We looked for the thickness of a film with (10-11) faces that brings the mean nearest-neighbour distance of MgSiO3 (R-3) to 1.7775 Å, with a tolerance of 0.0020 Å, using LDA in Quantum ESPRESSO 7.5. The calculations could be done at 3.9, 7.8, 11.7 and 15.6 Å only.

We started at 7.8 Å and got 1.7569 Å. This is lower than we want, and we need a second point to see which way to go. At 11.7 Å we get 1.7694 Å.

The direction was right but the step too short. At 15.6 Å, further along, the result is 1.7774 Å. We stopped here, since this result is within the tolerance. In total the search took three runs.